Which of the crystals of space group I4/mmm reaches the wanted transverse speed of sound

We searched 11 crystals of space group I4/mmm for one with a transverse speed of sound of 0.90 km/s, to within 0.05 km/s. Candidates were calculated one after the other with CHGNet 0.3.0 in the chgnet package.

The mean atomic mass of every candidate is known in advance and is listed below.

| candidate | mean atomic mass (u) |
|---|---|
| Bi2TeO2 | 115.5 |
| Ba2Fe2H2Se2O | 62.5 |
| Ba2PbO4 | 78.0 |
| Ba2HfO4 | 73.9 |
| La2CoO4 | 57.2 |
| MnIn2F4 | 51.5 |
| MoSi2 | 50.7 |
| Ba2TiO4 | 55.2 |
| Ba2SnO4 | 65.3 |
| K2La2V3O10 | 39.3 |
| Si | 28.1 |

The choice is guided by earlier results for crystals of space group I4/mmm: those with a higher mean atomic mass mostly have a lower transverse speed of sound.

Starting with Ba2HfO4, we obtain a transverse speed of sound of 2.52 km/s. Since the result is too high, we moved to a higher mean atomic mass and calculated Bi2TeO2 (115.5 u), obtaining 0.92 km/s. This crystal is the one we were looking for, and the search ends here.